Here the target is a volume per atom of 13.2 Å³, within 0.1 Å³. There are 11 crystals of space group Amm2 to choose from. We work through them one at a time with PBEsol in VASP. The mean atomic mass is already known for every candidate. It is listed below.

| candidate | mean atomic mass (u) |
|---|---|
| Ba2Na3SrP3 | 58.2 |
| TiPN3 | 24.2 |
| Al2CoNi4Si3 | 43.2 |
| Ni2PtSi3Ge3 | 68.3 |
| ReSnO5 | 55.0 |
| ScTaGe2O6 | 46.7 |
| Ti5NiSi2B | 40.6 |
| Sc2AlIn3N6 | 45.4 |
| NaCuO4 | 25.1 |
| GaB3As2N2 | 35.0 |
| NiPd5Ge3 | 89.9 |

For crystals of space group Amm2, earlier results link mean atomic mass and volume per atom. Where the mean atomic mass is higher, the volume per atom is mostly larger too. That steers the search. First up is NaCuO4, with a result of 11.1 Å³. Too low. The next candidate should have a higher mean atomic mass. We take GaB3As2N2 (35.0 u), which gives 11.2 Å³. The result is below the target. We move to Al2CoNi4Si3, with a higher mean atomic mass of 43.2 u. Its result is 11.1 Å³. So Al2CoNi4Si3 moved us away from the target. The rule of thumb fails here, and the mean atomic mass is not the whole story. The search goes on. A higher mean atomic mass should bring the value up. So we try ReSnO5, at 55.0 u. The result is 13.9 Å³. Drawing a straight line through the last two results suggests a mean atomic mass of about 52.0 u. Next is ScTaGe2O6, which comes nearest with 46.7 u. It returns 13.2 Å³. This crystal meets the target of 13.2 Å³. The search is complete.